We ask at which biaxial strain in the (11-20) plane the volume per atom of Mg3SeS2 (P-3m1) reaches 18.9 Å³, within 0.1 Å³, and answer with PET-MAD-S 1.6 calculations in UPET 0.3.1. We treat the settings as a discrete list: -2, -1, 0, +1 and +2 %. A run at any value outside this list is not possible.

A first calculation at 0 % gives 18.6 Å³. The value so far is too low. Since stretching a crystal usually gives it more volume, we move to +2 %, which gives 19.1 Å³. We fit a straight line to the last two runs and read off about +1.2 %. The run at +1 %, nearest to that, gives 18.9 Å³. This is within the tolerance, so the search stops here.